# Pressure and the density of BaSrTiSnO6 (Pmmm)

The task is to find the pressure that brings the density of BaSrTiSnO6 (Pmmm) to 6.068 g/cm³. A deviation of up to 0.020 g/cm³ is accepted. We use PBE in CP2K. The available settings are 0, 2.5, 5 and 7.5 GPa. No others can be used.

We start at 0 GPa. The result is 5.928 g/cm³. A value that is too low calls for a change of setting. Since pressure raises the density, the change went toward 5 GPa. This gave 6.124 g/cm³. The last two runs define a straight line. It meets the target near 3.6 GPa. The nearest setting we can use is 2.5 GPa, which gives 6.029 g/cm³. Two neighbouring settings, 2.5 GPa and 5 GPa, bracket the target of 6.068 g/cm³. Their results both fall outside the tolerance. No other settings lie between them. The best is 2.5 GPa, with 6.029 g/cm³. Interpolating in a straight line gives about 3.5 GPa.